**Finding the biaxial strain in the (001) plane that gives Na3ScF6 (P2_1/c) a chosen density**

Task: find the biaxial strain in the (001) plane that brings the density of Na3ScF6 (P2_1/c) to 2.820 g/cm³. The result may deviate by 0.006 g/cm³. We compute with PET-OMat-S in UPET 0.3.1. The available settings are -2, -1, 0, +1 and +2 %. No others can be used.

The first run is at 0 %. It gives 2.768 g/cm³. The value so far is too low. We know that stretching a crystal usually lowers its density. The next setting is therefore −2 %. It gives 2.823 g/cm³. That lies within the tolerance. The search took two runs.